Finding a wanted mean nearest-neighbour distance among crystals of space group Amm2 that contain oxygen

We search 9 crystals of space group Amm2 that contain oxygen for one with a mean nearest-neighbour distance of 1.786 Å, within 0.009 Å. Each candidate is calculated in turn with SevenNet-l3i5 in SevenNet.

Each candidate's mean atomic mass is available in advance, as listed below.

```
candidate   mean atomic mass (u)
ZrRuPb2O6                  70.27
KYTi2O6                    31.97
KLaTi2O6                   36.97
MgZnGe4O10                 33.76
SrCaTi2O6                  31.94
KScTi2O6                   27.58
BaTi2SnO6                  44.78
Mg2CrMoO8                  27.05
Ba3Ti2SnO9                 51.36
```

The choice is guided by a trend seen in earlier results for crystals of space group Amm2 that contain oxygen: a higher mean atomic mass mostly means a larger mean nearest-neighbour distance.

The first candidate is KYTi2O6, and its mean nearest-neighbour distance comes out as 2.022 Å.

We need a lower value, so we choose Mg2CrMoO8 with its lower mean atomic mass of 27.05 u. It gives 1.780 Å.

The search ends here, since this crystal is the one sought.